At which share of Sb replaced by As does the Young's modulus of Ga2SbP (P-4m2) come to 97.9 GPa, within 1.0 GPa? Calculations with PBE in the unnamed code answer this. For this exercise, the available settings are limited to 0, 33.3, 66.7 and 100 %.

The search begins at 0 %, which gives 88.4 GPa. Since the starting setting was an extreme one and its result came out too low, the search can only move in one direction. Trying 66.7 % gives 105.0 GPa. From a linear estimate based on the last two runs, the target lies near 38 %. The closest setting we can use is 33.3 %, giving 97.9 GPa. That is close enough to 97.9 GPa to lie within the tolerance, so the search stops after three runs.